This section searches 15 films that contain sulfur for an ionisation energy of 5.57 eV, with a tolerance of 0.06 eV. We compute the ionisation energy of one candidate after another with PBEsol in GPAW 26.7.0. The following table gives, for every candidate, the band gap known from earlier calculations.

| candidate | crystal structure | film | band gap (eV) |
|---|---|---|---|
| Ge2SnS3(11-20) | P3m1 | 5.8 Å | 0.5 |
| InAgSeS(11-20) | R3m | 7.7 Å | 1.1 |
| LiCuS(101) | P4_2/mmc | 6.4 Å | 0.9 |
| Zn3HgS4(010) | Cm | 5.8 Å | 2.2 |
| In2S3(0001) | R-3c | 5.9 Å | 1.3 |
| GaCuSeS(11-20) | P3m1 | 5.8 Å | 0.7 |
| ZnHgS2(11-20) | – | 8 Å, S at the surface | 1.4 |
| GaInS3(010) | Cc | 13.3 Å | 1.5 |
| ZnS(110) | zinc blende | 11.4 Å | 2.3 |
| TiCu4S4(001) | I-42m | 10.5 Å | 0.9 |
| HfSnS4(110) | Imma | 7.7 Å | 0.9 |
| InCuSeS(010) | Cc | 8.0 Å | 0.7 |
| KInS2(110) | I-42d | 10.1 Å | 2.2 |
| Zn2BeSeS2(010) | Imm2 | 11.1 Å | 2.6 |
| PtSnS(001) | P2_13 | 6.1 Å | 0.8 |

For films that contain sulfur, previous results indicate that band gap and ionisation energy mostly rise together, so that a larger band gap points to a higher ionisation energy. This serves as a guide in the search.

1. The first candidate is Zn3HgS4(010), and its ionisation energy comes out as 6.07 eV.
2. This result is too high, so we turn to a crystal with a smaller band gap: GaInS3(010), whose band gap is 1.5 eV. It gives 5.98 eV.
3. Too high a value calls for a smaller band gap. With 1.1 eV, InAgSeS(11-20) fits, and its calculation yields 5.53 eV.

The crystal therefore satisfies the condition, and the search stops here.